Searching over the pressure for a wanted mean nearest-neighbour distance of YAgSO (I-4m2)

For YAgSO (I-4m2), we want to find the pressure at which the mean nearest-neighbour distance comes to 2.4663 Å, within 0.0020 Å. We answer this with calculations using PET-MAD-S 1.6 in UPET. The settings available to us are limited to 0, 2, 4 and 6 GPa, so the search has to stay within these values.

As a starting point we choose 6 GPa, and the calculation gives 2.4434 Å.

Let us use what we know from physics. The current value is too low, and pressure usually brings the atoms closer together. That points us toward 4 GPa, and the calculation gives 2.4542 Å.

The last two runs define a straight line, and that line reaches the target near 1.8 GPa. The closest setting on offer is 2 GPa. It gives 2.4659 Å.

We have reached 2.4663 Å within the tolerance, and the search ends here.